**Selecting among crystals of space group P31m by their band gap**

Our target is a band gap of 4.8 eV, within 0.2 eV, among 17 crystals of space group P31m. Candidates are calculated one at a time with LAK in VASP.

We start from the mean nearest-neighbour distance values of the candidates, which earlier calculations have already provided.

```
candidate     mean nearest-neighbour distance (Å)
ScAl2In3N6                                   2.00
Ga3B2SbAs3N3                                 1.93
Sc6AsN5                                      2.16
Li3Al2GaO6                                   1.79
Al2Ga3InN6                                   1.94
Al3Ga2InN6                                   1.93
ScAl2Ga3N6                                   1.94
Mg3Cd3Se5S                                   2.58
Al6P5N                                       2.18
ScAl2B3N6                                    1.66
Al6AsN5                                      1.94
Li2Al3AgTe6                                  2.80
Al2GaB3N6                                    1.65
AlGa2B3N6                                    1.66
Y3Al2InN6                                    2.04
Al3Ga2InP6                                   2.40
Mg3Cd3SeS5                                   2.50
```

We are guided by earlier results for crystals of space group P31m, in which a larger mean nearest-neighbour distance mostly came with a smaller band gap.

The search starts with Ga3B2SbAs3N3, which gives 0.0 eV.

Being below the target, this calls for a candidate with a smaller mean nearest-neighbour distance. Al2GaB3N6, at 1.65 Å, gives 4.9 eV.

The result falls within the tolerance, so this is the crystal the search was after.